Pressure required for a target mean nearest-neighbour distance in Ba2SrO3 (Cmcm)

Target: a mean nearest-neighbour distance of 2.583 Å for Ba2SrO3 (Cmcm), within 0.003 Å. Variable: pressure. Method: TM in VASP 6.6.1. The available settings are limited to 0, 1.5, 3, 4.5 and 6 GPa.

The search begins at 1.5 GPa, with a result of 2.613 Å. The last result was too high. Given that pressure usually brings the atoms closer together, 3 GPa is chosen next. It yields 2.598 Å. The last two runs, joined by a straight line, put the target near 4.5 GPa. The run at 4.5 GPa, the closest setting available, gives 2.584 Å. The target was 2.583 Å. This result is within tolerance, and the search stops here.